The search covers 11 crystals that contain yttrium, and ends when a candidate with an effective hole mass of 0.7 mₑ, within 0.1 mₑ, is found. Each PBE calculation is done in VASP. Each candidate's minimum direct gap is already known from earlier work and is given in the table below.

| candidate | minimum direct gap (eV) |
|---|---|
| YScAl2N4 (Pmm2) | 0.96 |
| YScO3 (P3m1) | 3.91 |
| YScAlN3 (Pm) | 0.67 |
| YSc2AlO6 (R32) | 3.43 |
| YClO (P4/nmm) | 5.12 |
| YAlO3 (P3m1) | 2.88 |
| YInN2 (P-4m2) | 1.39 |
| Li6LaYAs4 (P2/m) | 0.76 |
| YAgO2 (R-3m) | 2.17 |
| YScBN3 (Pm) | 0.98 |
| Y2Sc2InN5 (I4/mmm) | 0.33 |

Earlier results for crystals that contain yttrium show that those with a larger minimum direct gap mostly have a larger effective hole mass, which guides the choice of candidate. The first calculation, for YScO3, gives an effective hole mass of 0.9 mₑ. Since this lies above the target, the next candidate is YAlO3, with a smaller minimum direct gap of 2.88 eV. It gives 1.4 mₑ. The result for YAlO3 moved away from the target, against the rule of thumb, so the minimum direct gap is not all that counts. As the result is too high, the search moves to a smaller minimum direct gap, choosing Y2Sc2InN5 (0.33 eV). This gives 0.4 mₑ. On a linear estimate, the target corresponds to a minimum direct gap near 1.09 eV. Among the remaining crystals YScBN3 is closest, at 0.98 eV, and its result is 1.1 mₑ. A linear estimate from the last two results points to a minimum direct gap of roughly 0.61 eV. The closest remaining candidate is YScAlN3, at 0.67 eV, which gives 0.8 mₑ. The search is complete after five runs, as this is the crystal sought.